BN (P6_3/mmc): finding the biaxial strain in the (0001) plane that gives a chosen band gap

At which biaxial strain in the (0001) plane does the band gap of BN (P6_3/mmc) come to 3.513 eV, within 0.008 eV? I answered this with rev-vdW-DF2 calculations in VASP. The settings are limited to -1.5, -1, -0.5 and 0 %, so any run has to use one of them.

My first run was at 0 %. It gave 3.487 eV. Starting from the extreme setting gave a result below the target, so there was only one direction left to go. I moved to -1 %, and the result was 3.568 eV.

Drawing a straight line through the last two results, I expected the target near -0.32 %. The closest setting I could use was -0.5 %, which gave 3.528 eV. No setting met the tolerance. The target of 3.513 eV lies between the results for -0.5 % and 0 %, which are neighbouring settings, but neither result is close enough. The closer of the two is -0.5 %, at 3.528 eV. A straight line between the two results reaches the target at about -0.32 %.

All runs mentioned so far are listed below in the order in which they were run.

| strain (%) | band gap (eV) |
|---|---|
| 0 | 3.487 |
| -1 | 3.568 |
| -0.5 | 3.528 |